The goal is the strain along [1-100] under uniaxial stress at which Si4Ge (R-3m) has a transverse strain of 0.374 %, to within 0.040 %. Runs use Tersoff in LAMMPS 22 Jul 2025. Settings available for runs: -1.5, -0.75, +0.75 and +1.5 %. Intermediate values are not covered.

At +1.5 %, the calculation gives -0.367 %. The current result is too low, and a crystal that is stretched in one direction usually shrinks across it. The search therefore moves to -0.75 % and obtains 0.185 %. A straight line through the two latest runs hits the target near -1.52 %, so the next run is at -1.5 %. It gives 0.379 %. With this result inside the tolerance, the search is complete.